KYMgN2 (P-4m2): finding the pressure that gives the wanted change in volume per atom

This search looks for the pressure giving KYMgN2 (P-4m2) a change in volume per atom of -6.3 %, with a tolerance of 0.3 %. Each run is an LDA calculation in CP2K. Runs can only be done at 1, 2, 3 and 4 GPa. Nothing in between is available.

First run at 4 GPa: -8.0 %. Value too low on the first run, at the limit of the range. With only one side left to try, 2 GPa is the obvious next step. It returns -4.4 %. By a linear estimate the target sits at about 3.1 GPa, so the next run is at the nearest available setting, 3 GPa. Result: -6.3 %. Inside the tolerance, so no further runs are needed. Three runs in all.